# Finding the biaxial strain in the (0001) plane for a target minimum direct gap in LaYO3 (P-3m1)

The goal is the biaxial strain in the (0001) plane at which LaYO3 (P-3m1) has a minimum direct gap of 3.742 eV, to within 0.006 eV. Runs use LDA in the unnamed code. Settings available for runs: -1.6, -0.8, 0, +0.8 and +1.6 %. Intermediate values are not covered.

Starting at −0.8 %, the result is 3.822 eV.

Too high, but one run alone gives no direction. A second run at −1.6 % gives 3.855 eV.

A straight line through the last two runs reaches the target at about +1.14 %. The nearest available setting is +0.8 %, which gives 3.765 eV.

The last two runs, joined by a straight line, point to about +1.41 %. The closest setting we can use is +1.6 %, giving 3.740 eV.

This matches the target of 3.742 eV within tolerance. The search stops after four runs.